PBEsol calculations in VASP are run on 13 crystals of space group I-4, one at a time, until one shows a mean nearest-neighbour distance of 2.2281 Å within 0.0400 Å. Known values of mean atomic mass for all candidates:

| candidate | mean atomic mass (u) |
|---|---|
| Al2HgTe4 | 109.3 |
| LiGeBS4 | 31.2 |
| ZnAg2GeTe4 | 108.0 |
| ZnCdSnPbAs4 | 100.4 |
| MgSO4 | 20.1 |
| GaIn2AsN4 | 53.8 |
| CdCuAgSiS4 | 55.0 |
| Cd4SiSnO8 | 51.7 |
| NiCu2SnS4 | 54.1 |
| Al2GaBN4 | 23.8 |
| Al2GaInN4 | 36.8 |
| GaInB2N4 | 32.8 |
| Ga5Sb4As | 91.1 |

The choice follows a trend from earlier results for crystals of space group I-4: where the mean atomic mass is higher, the mean nearest-neighbour distance is mostly larger as well.

1. The search starts with Ga5Sb4As, which yields 2.5536 Å.
2. To bring the value down, the next choice has a lower mean atomic mass: CdCuAgSiS4, with 55.0 u, giving 2.2568 Å.

The result meets the target, so this crystal ends the search.